## The thickness of a film with (110) faces at which GaSb (zinc blende) reaches a set ionisation energy

At which thickness of a film with (110) faces does the ionisation energy of GaSb (zinc blende) come to 4.54 eV, within 0.01 eV? The search answers this with PBE+D3(BJ) calculations in VASP. Atomic positions and cells were relaxed beforehand with PBE. Calculations are available only at 6.6, 8.8, 11 and 13.2 Å.

The first run is at 11 Å. It gives 4.50 eV. The value so far is below the target. The direction of change is not yet known. A second run at 8.8 Å gives 4.54 eV. With 4.54 eV, the run at 8.8 Å is within the tolerance. The search ends here.